Finding a crystal with a chosen electron affinity among sheets that contain phosphorus

Using r2SCAN+rVV10 calculations in VASP 6.6.1, one crystal at a time, we look among 8 sheets that contain phosphorus for an electron affinity of 4.098 eV, within 0.030 eV.

Earlier calculations give the mean nearest-neighbour distance of each candidate, as listed in the table below.

```
candidate          form  mean nearest-neighbour distance (Å)
MnPS3          2 layers                                2.143
BP         single layer                                1.847
SnPS3          2 layers                                2.201
PbPTe3         2 layers                                2.577
CoPS3          2 layers                                2.152
CrPS4      single layer                                2.099
MgSnP2S6       2 layers                                2.176
AgBiP2Se6      2 layers                                2.327
```

For sheets that contain phosphorus, earlier results indicate that mean nearest-neighbour distance and electron affinity mostly run against each other. A larger mean nearest-neighbour distance tends to mean a smaller value of electron affinity, and we let this steer the search.

1. We start with MnPS3, for which the calculation gives 4.887 eV.
2. This is too high, so we turn to a crystal with a larger mean nearest-neighbour distance: AgBiP2Se6, whose mean nearest-neighbour distance is 2.327 Å. It gives 3.965 eV.
3. Since the result is too low, we choose SnPS3, whose mean nearest-neighbour distance of 2.201 Å is smaller. The calculation gives 4.078 eV.

This crystal is therefore the one we were looking for.